We look for the share of S replaced by Se that brings the formation energy of Cd2HgS3 (P3m1) to -0.485 eV/atom, allowing a deviation of 0.002 eV/atom. The runs are PBEsol calculations carried out in GPAW. Calculations are available only at 0, 16.7, 66.7, 83.3 and 100 %, so the answer has to be chosen from among these settings.

A first calculation at 83.3 % yields -0.459 eV/atom.

This is too high, and with a single run it is not clear which way to go, so a second run is made at 66.7 %. It gives -0.468 eV/atom.

Drawing a straight line through the last two results, we expect the target near 35 %. We therefore run at 16.7 %, the closest available setting, and obtain -0.484 eV/atom.

With this result inside the tolerance, the search is finished.